Which of 10 crystals that contain silicon reaches an effective electron mass of 0.244 mₑ, within 0.020 mₑ? Candidates are calculated one after another with r2SCAN in VASP. The table lists the band gap of every candidate, taken from earlier calculations.

\begin{tabular}{lrr}
\hline
candidate & structure & band gap (eV) \\
\hline
Si2SnO6 & C2/c & 4.1 \\
SiGeO4 & Fmmm & 4.8 \\
Hf2SiGeO8 & Cmm2 & 3.5 \\
Nb4Co4Si3Ge & P-43m & 1.1 \\
SiO2 & P6\_422 & 6.3 \\
SnSiO4 & P6\_3 & 3.8 \\
HfSi5N8 & I-4 & 4.0 \\
ZnSiP2 & I-42d & 1.6 \\
HfSi3C4 & Amm2 & 1.3 \\
HfSi3O8 & Immm & 4.3 \\
\hline
\end{tabular}

For crystals that contain silicon, earlier results link a larger band gap to a larger effective electron mass in most cases. This trend guides which candidate comes next.

1. The first candidate is SiO2, with an effective electron mass of 0.525 mₑ.
2. HfSi5N8 follows, chosen for its smaller band gap of 4.0 eV. Result: 0.812 mₑ.
3. The result for HfSi5N8 moved away from the target, against the rule of thumb. Band gap is not the only factor. To bring the value down, Nb4Co4Si3Ge (band gap 1.1 eV, so smaller) is tried: 0.243 mₑ.

That meets the target within the tolerance. This crystal is the one sought, and the search ends here.